We sought the thickness of a film with (100) faces at which the mean nearest-neighbour distance of Ta8Pd (I4/mmm) reaches 2.711 Å, within 0.004 Å, using r2SCAN calculations in the unnamed plane-wave code. Runs can be performed at 4.8, 9.6, 14.4 and 19.3 Å, and at no other setting.

At 9.6 Å, the first calculation gave 2.766 Å. The value was too high, but one run cannot show the direction. We therefore ran a second calculation at 19.3 Å and obtained 2.800 Å. Reversing the direction, we ran next at 4.8 Å, which gave 2.710 Å. This meets the tolerance. In total, the search required three runs.